For TiAl (P4/mmm), the strain along [110] under uniaxial stress is sought at which the volume per atom equals 15.71 Å³ to within 0.01 Å³. The runs are done with PBEsol in the unnamed code. The available settings are limited to -2.4, -1.6, -0.8 and 0 %.

At 0 %, the first result is 15.78 Å³. It is known that stretching a crystal usually gives it more volume. The value so far being too high, -0.8 % was chosen next and gave 15.74 Å³.

A linear estimate points to roughly -1.40 %, so the next run is at the nearest setting, -1.6 %. It gives 15.71 Å³. The target of 15.71 Å³ is met within the tolerance, and the search is complete.